Target: lattice parameter c of Sb2Te2S (R3m) equal to 26.453 Å (tolerance 0.100 Å). Varied: pressure. Method: PET-OMat-S+D3(BJ), UPET. The data set contains runs at 0, 1.5, 3 and 6 GPa and at no other settings.

The search starts at 0 GPa, which gives 28.862 Å. 1.5 GPa is chosen next. The value so far is too high, and pressure usually shortens the lattice parameters. The run with 1.5 GPa gives 28.246 Å. A linear estimate based on the last two runs gives 5.9 GPa. The closest available setting is 6 GPa. It yields 26.518 Å. This value meets the target within the tolerance, and the search is finished after three runs.